The aim of this numerical experiment is to find, among 8 crystals that contain hafnium, one whose density of states near the Fermi level is 0.49 states/eV per atom within 0.01 states/eV per atom. The density of states near the Fermi level is calculated with PBEsol in SIESTA, one candidate at a time. The structures used here were not relaxed in the present calculations but had previously been relaxed with PBE+D3(BJ). Already available for every candidate is the mean atomic mass, listed in the following table.

```json
[
  {"candidate": "HfSnP2Cl2", "structure": "Pm", "mean atomic mass (u)": 72},
  {"candidate": "HfTaTe4", "structure": "P2/m", "mean atomic mass (u)": 145},
  {"candidate": "ZrHfVSe6", "structure": "P3m1", "mean atomic mass (u)": 88},
  {"candidate": "HfSnP2I2", "structure": "Pm", "mean atomic mass (u)": 102},
  {"candidate": "HfSnS4", "structure": "C2/m", "mean atomic mass (u)": 71},
  {"candidate": "HfSnSe4", "structure": "P2/m", "mean atomic mass (u)": 102},
  {"candidate": "HfSnP2Br2", "structure": "Pm", "mean atomic mass (u)": 86},
  {"candidate": "ZrHfVTe6", "structure": "P3m1", "mean atomic mass (u)": 121}
]
```

The choice of candidate follows a trend seen in earlier results for crystals that contain hafnium: where the mean atomic mass is higher, the density of states near the Fermi level is mostly higher as well.

The calculation for HfSnSe4, the first candidate, yields 0.23 states/eV per atom. To raise the value toward the target, a crystal with a higher mean atomic mass is chosen next: HfTaTe4, at 145 u, which gives 0.49 states/eV per atom. Since the value falls inside the tolerance, the search ends here with this crystal as the one sought.